## On the biaxial strain in the (10-10) plane required for a given band gap of MgZnSe2 (R3m)

To find the biaxial strain in the (10-10) plane at which MgZnSe2 (R3m) has a band gap of 1.88 eV (within 0.01 eV), I ran a series of SCAN calculations in VASP. The crystal structures had been relaxed with HSE06 before these calculations. Calculations can only be run at the following settings: 0, +0.8, +1.6 and +2.4 %.

At 0 %, the calculation gives 2.11 eV. Since the starting point was an extreme setting and the result was too high, the search can only move in one direction. The next candidate is +0.8 %, and it yields 2.04 eV. A straight line through the last two runs reaches the target at about +2.63 %. The nearest available setting is +2.4 %, which gave 1.88 eV. This agrees with 1.88 eV within the tolerance, so no further runs are needed.

The table that follows lists each of the runs described above, in the order in which they were carried out.

\begin{tabular}{lr}
\hline
strain (\%) & band gap (eV) \\
\hline
0 & 2.11 \\
0.8 & 2.04 \\
2.4 & 1.88 \\
\hline
\end{tabular}